Here the share of Tl replaced by Sn is varied until the calculated volume per atom of Hf4Tl3 (P6/mmm) lies within 0.01 Å³ of 21.54 Å³. All runs use PBEsol in VASP 6.6.1. Runs are possible only at the following settings: 0, 33.3, 66.7 and 100 %.

The first run, at 66.7 %, gives 21.46 Å³. Because the result is too low and one run cannot tell which way to go, 0 % is tried as a second setting, giving 21.68 Å³.

From the last two points, a linear estimate places the target at roughly 42 %. The run at 33.3 %, the closest setting on offer, returns 21.54 Å³. This meets the target within the allowed tolerance, and the search ends with three runs in total.

The following table gathers the runs from the preceding steps, kept in the order in which they were made.

```json
[
  {"share replaced (%)": 66.7, "volume per atom (Å³)": 21.46},
  {"share replaced (%)": 0, "volume per atom (Å³)": 21.68},
  {"share replaced (%)": 33.3, "volume per atom (Å³)": 21.54}
]
```